The aim here is to find at which pressure the volume per atom of Ni2HgSi (P4/mmm) comes to 12.31 Å³, within 0.06 Å³. I answer this with PET-OMat-S calculations in UPET 0.3.1. Calculations can be carried out only at the following settings: 0, 4, 8, 12 and 16 GPa.

The initial calculation at 0 GPa resulted in 13.49 Å³. The value obtained so far was too high. Since pressure lowers the volume per atom, I chose 8 GPa as the next setting, which gave 12.81 Å³. The result approached the target but did not reach it. Going on to 12 GPa gave 12.54 Å³. From a linear estimate through the last two points, the target should lie at roughly 15.4 GPa. I chose 16 GPa as the nearest available setting, which gave 12.30 Å³. With this value inside the tolerance, I stopped the search after four runs in total.